Target: a Debye temperature of 231 K, within 10 K. Candidates: 11 crystals that contain lithium. Method: MACE-MPA-0 in MACE 0.3.16, one candidate per run. Values of volume per atom for each candidate, from earlier calculations, are listed below.

\begin{tabular}{lr}
\hline
candidate & volume per atom (Å³) \\
\hline
Li2NbBiO6 (R-3) & 11.9 \\
SrLi4N2 (I4\_1/amd) & 13.9 \\
LiPb2IO6 (Fm-3m) & 13.3 \\
Li2CoSnS4 (I-42m) & 21.1 \\
Li8IrO6 (P6\_3cm) & 10.0 \\
LiGa2Cd (P2/m) & 18.5 \\
LiZn7 (P-6m2) & 14.7 \\
Li5MoAs2N (P4/mmm) & 13.9 \\
LiCuIr2O6 (R3) & 10.3 \\
Li4CS6O (P31m) & 16.7 \\
Li3NbGa3O8 (R-3m) & 10.4 \\
\hline
\end{tabular}

Earlier results show that Debye temperatures of crystals that contain lithium mostly fall as their volumes per atom rise. The choice of candidates follows this.

1. First run: LiGa2Cd, with a Debye temperature of 125 K.
2. Below target. Next is LiZn7, with a smaller volume per atom (14.7 Å³). Result: 224 K.

This crystal is the one sought, and the search ends.